To find the biaxial strain in the (001) plane giving CoSi (P2_13) a mean nearest-neighbour distance of 2.3013 Å (tolerance 0.0005 Å), a series of PBEsol calculations was run in GPAW. Settings other than -0.5, 0, +0.5 and +1 % cannot be run.

The first run, at 0 %, gives 2.3050 Å. The last value is too high. Because stretching a crystal usually moves its atoms apart, the search moves to -0.5 %. The result there is 2.3011 Å. This is within the tolerance, and the search ends. An interpolation between the runs places the exact value of 2.3013 Å near -0.474 %.